Search over biaxial strain in the (001) plane for NbFePb2O6 (P4/mmm). Goal: density = 8.449 g/cm³ within 0.020 g/cm³. Runs: CHGNet 0.3.0, the chgnet package. Runs are available only at -2.4, -1.2, 0, +1.2 and +2.4 %.

Start at -1.2 %. Result: 8.326 g/cm³.

Because stretching a crystal usually lowers its density, a value that is too low calls for a step toward -2.4 %. Run at -2.4 %: 8.446 g/cm³.

That meets the tolerance. No further runs needed.